## Choice of the strain along [100] under uniaxial stress for a prescribed mean nearest-neighbour distance of Ti2Ta2NiRu5 (P4mm)

We determine the strain along [100] under uniaxial stress at which the mean nearest-neighbour distance of Ti2Ta2NiRu5 (P4mm) reaches 2.6063 Å within 0.0005 Å, using PBEsol calculations in Quantum ESPRESSO. Calculations are available only at the following settings: -3.6, -2.4, -1.2 and 0 %.

Starting at 0 %, the calculation returns 2.6164 Å. The result so far is too high. Given that stretching a crystal usually moves its atoms apart, -1.2 % is chosen next and yields 2.6126 Å. A straight line through the last two runs reaches the target at about -3.2 %. The nearest available setting, -3.6 %, gives 2.6063 Å. This lies within the tolerance, and the search ends.